The question here is which of 11 crystals of two elements has a density of 14.9 g/cm³, within 0.4 g/cm³. We calculate the density one candidate at a time, with r2SCAN in the unnamed plane-wave code. We already have the mean atomic mass of all candidates. Here it is:

| candidate | structure | mean atomic mass (u) |
|---|---|---|
| Al4C3 | R-3m | 21 |
| HgS | P6_3mc | 116 |
| Ir2W | cubic Laves | 189 |
| GdCu5 | P6/mmm | 79 |
| MgAg2 | cubic Laves | 80 |
| Al3Ni2 | P-3m1 | 40 |
| VMo3 | Immm | 85 |
| Ta3Pd2 | I4/mmm | 151 |
| TiO2 | P4_2/mnm | 27 |
| In2O3 | Pbcn | 56 |
| TiMo | P2_1/m | 72 |

The search draws on a trend seen in earlier results for crystals of two elements: a higher mean atomic mass mostly comes with a higher density.

Our first calculation is for In2O3, with a result of 7.5 g/cm³. Below target. Going to a higher mean atomic mass, we calculate HgS (116 u) and get 7.4 g/cm³. For HgS, the value went the wrong way despite the rule of thumb. The mean atomic mass does not tell the whole story. We need to go up, so we try Ir2W, whose mean atomic mass of 189 u is higher. The calculation gives 20.5 g/cm³. A linear estimate from the last two results points to a mean atomic mass of roughly 158 u. We take Ta3Pd2, at 151 u the nearest one left, and obtain 15.0 g/cm³. That matches 14.9 g/cm³ within the tolerance, so this crystal is the one, found after four runs.